Matching a prescribed transverse speed of sound within a set of crystals of three elements

I want to find, among 15 crystals of three elements, one with a transverse speed of sound of 4.0 km/s, within 0.2 km/s. I compute the candidates one after another with r2SCAN in the unnamed code.

The mean atomic mass is already known for each candidate:

\begin{tabular}{lrr}
\hline
candidate & structure & mean atomic mass (u) \\
\hline
RbMgBi & P4/nmm & 106 \\
HfGeO4 & P2\_1/c & 53 \\
In6SbAs5 & P3m1 & 99 \\
ScInTe2 & R-3m & 104 \\
GaBO3 & R-3c & 26 \\
ScIn5N6 & P31m & 59 \\
Ti3Co4Rh & R-3m & 60 \\
TiAl2Rh & P3m1 & 51 \\
MnCo2Si & Heusler & 50 \\
Al4PN3 & P-43m & 23 \\
CdAsP & I2\_12\_12\_1 & 73 \\
Cs3RbH4 & Pm-3m & 61 \\
WMo2O9 & Cmmm & 43 \\
CoPtSi & half-Heusler & 94 \\
TiNb2C3 & P-3m1 & 45 \\
\hline
\end{tabular}

Among crystals of three elements, a higher mean atomic mass has mostly gone with a lower transverse speed of sound in earlier results. I let this guide my choice. I begin with WMo2O9 and obtain a transverse speed of sound of 4.9 km/s. Too high. The next candidate has a higher mean atomic mass: Ti3Co4Rh (60 u). The result is 2.8 km/s. Linear estimate from the last two results: the target at a mean atomic mass near 50 u. The closest remaining candidate is MnCo2Si, with 50 u, and it yields 4.1 km/s. This crystal is the one I was looking for, so the search ends here.